We search 10 crystals of space group R-3m for a Young's modulus of 43 GPa, within 7 GPa, and calculate the Young's modulus for one candidate at a time with PET-MAD-S 1.6 in UPET.

Earlier calculations give the mean nearest-neighbour distance of each candidate, as listed below.

| candidate | mean nearest-neighbour distance (Å) |
|---|---|
| GaCuO2 | 1.887 |
| MgAl | 2.967 |
| YInN2 | 2.374 |
| Ga13C2 | 2.137 |
| Ag4AsCl | 2.669 |
| Zn2Ag3 | 2.750 |
| Ca4Li2CdAg | 3.260 |
| Ni3Sn2Te2 | 2.586 |
| Ti5C2N3 | 2.129 |
| KLaTe2 | 3.325 |

Earlier results show a trend for crystals of space group R-3m. When their mean nearest-neighbour distance is larger, their Young's modulus is mostly lower, so I let this guide the choice.

Our first calculation treats Zn2Ag3 and gives a Young's modulus of 68 GPa. Since the last value is too high, the next candidate is Ca4Li2CdAg, with a larger mean nearest-neighbour distance of 3.260 Å. We obtain 41 GPa. This matches 43 GPa within the tolerance, so the search ends here after two runs.